### Screening crystals that contain magnesium for a chosen band gap

Among 12 crystals that contain magnesium, one with a band gap of 2.8 eV, within 0.1 eV, is sought. Candidates are calculated one at a time with r2SCAN in GPAW 26.7.0. Earlier calculations give the formation energy of each candidate:

| candidate | structure | formation energy (eV/atom) |
|---|---|---|
| MgCdGe2As4 | I-4 | −0.26 |
| Mg2ZnSe2S | Cmc2_1 | −1.31 |
| MgB2C2 | Pnnm | −0.26 |
| Mg3CdCu8 | P-4m2 | −0.11 |
| Mg3Zn3Cd2S8 | Cmm2 | −1.20 |
| Mg4Hg2TeSe5 | P3m1 | −1.03 |
| MgPbSe2 | I4/mcm | −0.91 |
| Mg5Pb | R32 | −0.03 |
| MgZnSiO4 | Cm | −2.43 |
| CaMgC2O6 | R-3 | −2.34 |
| MgPt | P2_13 | −0.75 |
| CaMg2Bi2 | P-3m1 | −0.70 |

Among crystals that contain magnesium, a higher formation energy mostly goes with lower values of band gap, according to earlier results. The search uses this.

1. First comes MgB2C2, which gives 1.6 eV.
2. That is too low, so a crystal with a lower formation energy comes next: MgPt, with −0.75 eV/atom. It gives 0.0 eV.
3. MgPt does not follow the rule of thumb: its result is further from the target. Other factors besides the formation energy play a part, and the search continues. To raise the value, a lower formation energy was needed. CaMgC2O6, with a formation energy of −2.34 eV/atom, came next and gave 5.8 eV.
4. A linear estimate from the last two results points to a formation energy of about −1.52 eV/atom. The nearest remaining candidate is Mg2ZnSe2S, at −1.31 eV/atom, which gives 3.2 eV.
5. Through the last two results, a straight line meets the target near a formation energy of −1.15 eV/atom. Mg3Zn3Cd2S8, with −1.20 eV/atom, is closest of those left and gives 2.7 eV.

With 2.7 eV, Mg3Zn3Cd2S8 meets the target of 2.8 eV after five runs.